Determination of the share of Hf replaced by Zr that yields a target lattice parameter c in ScHf4AlN2 (P-6m2)

We determine the share of Hf replaced by Zr at which the lattice parameter c of ScHf4AlN2 (P-6m2) reaches 14.885 Å to within 0.005 Å, using PBEsol calculations performed with GPAW 26.7.0. Calculations could be carried out only at 0, 25, 50, 75 and 100 %.

The first run, at 75 %, gives 14.910 Å.

This value is too high, and since a single run does not indicate the direction of change, a second run is made at 25 %. It gives 14.854 Å.

A straight line through the last two runs reaches the target at approximately 53 %. The nearest available setting, 50 %, gives 14.888 Å.

The result agrees with the target of 14.885 Å within the tolerance, which concludes the search.

For reference, the complete sequence of runs is given in the following table.

<table>
<tr><th>share replaced (%)</th><th>c (Å)</th></tr>
<tr><td>75</td><td>14.910</td></tr>
<tr><td>25</td><td>14.854</td></tr>
<tr><td>50</td><td>14.888</td></tr>
</table>